### Selection of a crystal with a given formation energy from a set of crystals that contain hafnium

A formation energy of -1.2588 eV/atom, within 0.0900 eV/atom, is sought among 9 crystals that contain hafnium. For this purpose, the candidates are calculated individually with VASP at the LDA level.

The candidates are listed below together with their mean nearest-neighbour distance, taken from earlier calculations.

```
candidate     structure  mean nearest-neighbour distance (Å)
Hf3V2CN4           R-3m                                 2.15
SrHfN2             R-3m                                 2.32
HfAg3C            Pm-3m                                 2.30
Zr2HfN3          I4/mmm                                 2.23
HfSnS3             Pnma                                 2.52
HfRhSb     half-Heusler                                 2.68
SrLa2HfO6        P2_1/c                                 2.15
HfNb2WN4           P2/m                                 2.17
ZrHf2GeO8          Pmm2                                 1.99
```

Earlier results for crystals that contain hafnium show that those with a larger mean nearest-neighbour distance mostly have a higher formation energy. This was used to guide the choice of candidates.

A first calculation is performed for HfAg3C and yields a formation energy of 0.8768 eV/atom. Since the value is too high, the search moves to a smaller mean nearest-neighbour distance. For Hf3V2CN4, with 2.15 Å, -1.6644 eV/atom is obtained. From a linear estimate, a mean nearest-neighbour distance of about 2.17 Å is expected to give the target. The calculation is therefore performed for HfNb2WN4 (2.17 Å), the closest remaining candidate, giving -1.3266 eV/atom. For HfNb2WN4, the calculated -1.3266 eV/atom meets the target of -1.2588 eV/atom, so no further candidates are calculated.